The question is which pressure gives Ca2ZnN2 (I4/mmm) a density of 4.1 g/cm³, within 0.1 g/cm³. It is answered by calculations with PBE, carried out in VASP 6.6.1. Calculations are available only at the following settings: 0, 4, 8 and 16 GPa.

The first run, at 0 GPa, gives 3.5 g/cm³. As the result to date is too low, and because pressure raises the density, the search moves to 4 GPa. This gives 3.7 g/cm³. Continuing in the same direction, the next run is made at 8 GPa, and gives 3.8 g/cm³. The last two runs, joined by a straight line, point to about 20.0 GPa. The nearest setting that can be used is 16 GPa, giving 4.1 g/cm³. As this falls within the tolerance, the search is complete.